At what share of S replaced by Te does the volume per atom of Li3NbS4 (P-43m) reach 31.519 Å³, within 0.300 Å³? Calculations with PET-OMAD-S in UPET answer this. Calculations can be done for 0, 25, 50, 75 and 100 % and for no other setting.

We start at 50 % and get 30.494 Å³. The value is too low. One run cannot tell the direction. We try 25 % next and get 28.426 Å³. The direction was wrong. We turn to 75 %, on the other side, which gives 31.727 Å³. This is within the tolerance. The search ends. The exact value 31.519 Å³ would fall at roughly 70.8 %, by interpolation between runs.